To find which of 9 films with (001) faces reaches a minimum direct gap of 0.812 eV (within 0.090 eV), I calculated candidates one after the other using PBEsol in VASP. From calculations done before, the mean nearest-neighbour distance of each candidate is as follows:

```
candidate        crystal structure                     film  mean nearest-neighbour distance (Å)
Al2Ga2GeO8(001)               C2/m                   15.2 Å                                 1.83
HfO2(001)                 P4_2/mnm                    9.6 Å                                 1.96
YN(001)                  rock salt                    9.7 Å                                 2.33
MgGeO3(001)                   C2/m                   18.7 Å                                 1.87
TaNO(001)                   P2_1/c                   10.2 Å                                 1.97
TaInO4(001)                   P2/c                    5.2 Å                                 1.91
TiO2(001)                     Pnma                   13.5 Å                                 1.83
Mg2Cd3O5(001)                    –  12 Å, Mg at the surface                                 2.20
PbO2(001)                   rutile                    5.1 Å                                 2.05
```

To choose, I relied on what earlier results show for films with (001) faces: where the mean nearest-neighbour distance is larger, the minimum direct gap is mostly smaller. The first candidate was MgGeO3(001), and its minimum direct gap came out as 2.655 eV. That is too high, so the next candidate needed a larger mean nearest-neighbour distance: YN(001), with 2.33 Å. It gave 0.149 eV. Going by a straight line through the last two results, a mean nearest-neighbour distance of about 2.21 Å should hit the target. That made Mg2Cd3O5(001), with 2.20 Å, the next choice, and it gave 1.372 eV. The search has come to an end without a match. Going by the results so far and the rule that guided the search, the crystal we want should have a mean nearest-neighbour distance between 2.20 Å and 2.33 Å, but none of the untried candidates falls in that range. The closest I got was Mg2Cd3O5(001), at 1.372 eV.